Transverse speed of sound of In4As3P (Amm2) as a function of share of In replaced by Al

SevenNet-l3i5 calculations in SevenNet 0.13.0 locate the share of In replaced by Al that gives In4As3P (Amm2) a transverse speed of sound of 2.719 km/s, within 0.060 km/s. The setup permits calculations at 0, 25, 50, 75 and 100 % and at no other settings.

We start at 25 % and obtain 2.397 km/s. That lies below the target. One run cannot show which way to move, so the next run goes to 50 % and gives 2.574 km/s. The straight line through the two latest runs hits the target at about 70 %. We take 75 %, the nearest setting, and obtain 2.875 km/s. This search ends without a qualifying setting. The neighbouring settings 50 % and 75 % bracket the target of 2.719 km/s, and neither falls within the tolerance. The closest result belongs to 50 %, at 2.574 km/s. Linear interpolation between the two results gives about 62 % for the target.